Which of 15 crystals of space group Amm2 has a maximum zone-centre phonon frequency without LO shift of 1067 cm⁻¹, within 60 cm⁻¹? The maximum zone-centre phonon frequency without LO shift is calculated for one candidate at a time with PET-MAD-S 1.6+D3(BJ) in UPET 0.3.1. For all candidates the mean atomic mass is available in advance:

```
candidate	mean atomic mass (u)
Al2Ga2SbAs3	67.49
Mg3Cd5Te8	103.49
Ba2ZrTiO6	50.97
Al2B4PN5	16.52
MoGeP2F4	38.31
MoGeN2F4	34.07
In4SbP3	84.25
TiMoN2F4	30.98
Al4SbAs3	56.81
Al2B4AsN5	20.18
AlB5Sb6	67.63
AlInB2P4	35.91
Hg4Te2SeS	146.07
NbInF8	35.97
MoSiN2F4	28.51
```

For crystals of space group Amm2, earlier calculations indicate that the maximum zone-centre phonon frequency without LO shift is mostly lower where the mean atomic mass is higher. The selection of candidates follows this trend. The search begins with In4SbP3, which gives 313 cm⁻¹. With the result below the target, MoSiN2F4 follows, having a mean atomic mass of 28.51 u, which is lower. Its result is 1235 cm⁻¹. The straight line through the two most recent results meets the target at a mean atomic mass of about 38.67 u. Nearest of the rest is MoGeP2F4, at 38.31 u, with a result of 672 cm⁻¹. Drawing a straight line through the two latest results gives a mean atomic mass of roughly 31.43 u. TiMoN2F4, with 30.98 u, is nearest among those remaining and returns 1101 cm⁻¹. That result is within the tolerance, and this crystal is therefore the one sought.